# Finding the pressure at which Os (hcp) reaches a set Fermi velocity

This search looks for the pressure at which the Fermi velocity of Os (hcp) equals 8.02 ×10⁵ m/s within 0.01 ×10⁵ m/s. Each run is an LDA calculation in Elk. The geometries come from a prior relaxation carried out with r2SCAN. In this workflow I am limited to the settings 0, 2.5, 5 and 7.5 GPa.

My first run is at 0 GPa and gives 7.97 ×10⁵ m/s. Because the first run, at the end of the range, gave a value that was too low, I could only move in one direction. I chose 5 GPa and obtained 8.08 ×10⁵ m/s.

Drawing a straight line through the last two points, I expect the target at about 2.3 GPa. The run at 2.5 GPa, the nearest setting, gives 8.02 ×10⁵ m/s. That is within the tolerance, so the search stops here.

Below is the full list of runs described above, from first to last.

```
pressure (GPa),mean Fermi velocity (×10⁵ m/s)
0,7.97
5,8.08
2.5,8.02
```